The aim is to find the biaxial strain in the (0001) plane at which the mean nearest-neighbour distance of TiMo3S8 (P-6m2) reaches 2.4156 Å, within 0.0010 Å, using rev-vdW-DF2 calculations in CP2K. For now, the runs are limited to the settings -3, -2, -1 and 0 %.

Starting at -3 %, the calculation gives 2.4019 Å.
So far the result is too low. It is known that stretching a crystal usually moves its atoms apart. Following this, the search moves to -2 % and obtains 2.4088 Å.
Following a linear estimate from the last two results, the target lies near -1.0 %, so the next run is at -1 %. It gives 2.4161 Å.
With this result inside the tolerance, no further runs are needed.

For reference, all runs carried out so far are collected here in the order they were made.

| strain (%) | mean nearest-neighbour distance (Å) |
|---|---|
| -3 | 2.4019 |
| -2 | 2.4088 |
| -1 | 2.4161 |